# Finding the strain along [100] under uniaxial stress that gives CuAg5Sn2 (Pm) a chosen density

For CuAg5Sn2 (Pm), the density is to reach 9.29 g/cm³, within 0.01 g/cm³. The strain along [100] under uniaxial stress needed for this is found with SevenNet-0 calculations in SevenNet 0.13.0. The available runs are limited to -3, -1.5, 0, +1.5 and +3 %.

The first setting is +1.5 %. It gives 9.32 g/cm³.

The result so far is too high. Since stretching a crystal usually lowers its density, the next setting is +3 %. It gives 9.29 g/cm³. This is within the tolerance. The search ends here.